Control of the band gap of WMoSe2S2 (P3m1) by biaxial strain in the (0001) plane

PBE+D3(BJ) calculations with GPAW 26.7.0 locate the biaxial strain in the (0001) plane giving WMoSe2S2 (P3m1) a band gap of 0.45 eV (tolerance 0.03 eV). The accessible settings are restricted to 0, +1, +2 and +3 %.

Starting at 0 % gives 0.62 eV. An end setting was tried first, and its result exceeded the target. Settings on one side are left, so +1 % is run next, yielding 0.60 eV. The direction is right, the step too small. At +3 %, further on, the result is 0.38 eV. The last two results, joined by a straight line, meet the target near +2.4 %. At +2 %, the closest available setting, the value is 0.54 eV. The neighbouring settings +2 % and +3 % bracket the target of 0.45 eV, but neither result is within tolerance. The closest is +3 %, with 0.38 eV. Linear interpolation between the two reaches the target at about +2.6 %.